# Matching a target volume per atom among crystals that contain phosphorus

To find which of 14 crystals that contain phosphorus came to a volume per atom of 24.483 Å³, within 0.500 Å³, candidates were calculated singly in CP2K with LDA.

For all candidates, the mean atomic mass was known beforehand:

```
candidate,mean atomic mass (u)
Al2GaInP4 (Pm),45
YAl2Ga2InP6 (Cm),49
AlGa2InP4 (Amm2),51
AlGa2In3P6 (Cm),58
Sc2Al2GaP5 (Imm2),37
B4AsP3 (R3m),26
Bi2PCl (P3m1),121
AlTlPN (R3m),69
Ni3Si5P (P3m1),39
Ag2PS4N (Cm),49
Al5SbAs2P2 (R3m),47
Ga2In4As3P3 (P3m1),76
InBSbP (P3m1),70
Ga2In2BiSbP2 (P3m1),95
```

The choice of candidates followed earlier results for crystals that contain phosphorus, in which a higher mean atomic mass mostly came with a larger volume per atom.

For the first candidate, AlGa2InP4, the result was 21.032 Å³. A candidate with a higher mean atomic mass was needed because the result was too low. InBSbP, with 70 u, gave 21.022 Å³. Against expectation, InBSbP moved the result away from the target, showing that the mean atomic mass did not settle the matter. To raise the value, Ga2In2BiSbP2 was calculated next, its mean atomic mass being 95 u and thus higher. The result was 26.914 Å³. A linear estimate from the last two results placed the target near a mean atomic mass of 85 u. The closest candidate left was Ga2In4As3P3, with 76 u, which gave 24.466 Å³. With this result the crystal sought was found, and no further candidates were calculated.